For Si3Ge4Sn (Amm2), the task is to find the biaxial strain in the (001) plane at which the volume per atom comes to 24.604 Å³, give or take 0.040 Å³. The runs were done with GFN1-xTB in tblite. One thing to be aware of is that the setting cannot be varied freely. Runs are possible at -1.2, 0, +1.2 and +2.4 % and at no other values.

A first run at 0 % gives 24.129 Å³.
The current result is too low, and stretching a crystal usually gives it more volume. Putting those two together, the next setting to try was +2.4 %. It gave 24.625 Å³.
This result is within the tolerance, which ends the search.